### The density of Zn3In2S6 (P3m1) as a function of biaxial strain in the (0001) plane

At which biaxial strain in the (0001) plane does the density of Zn3In2S6 (P3m1) reach 4.267 g/cm³, within 0.007 g/cm³? Calculations with r2SCAN+D4 in the unnamed plane-wave code are used to answer this. Calculations are available at 0, +1.2, +2.4 and +3.6 % and at no other settings.

At 0 %, the starting point, the result is 4.375 g/cm³. It is known that stretching a crystal usually lowers its density. Given a value that is too high, the search turns to +1.2 %, where the result is 4.317 g/cm³.

Drawing a straight line through the two latest points, one expects the target at roughly +2.2 %. At +2.4 %, the nearest setting available, the calculation gives 4.267 g/cm³. With this result inside the tolerance, the search stops here, having taken three runs.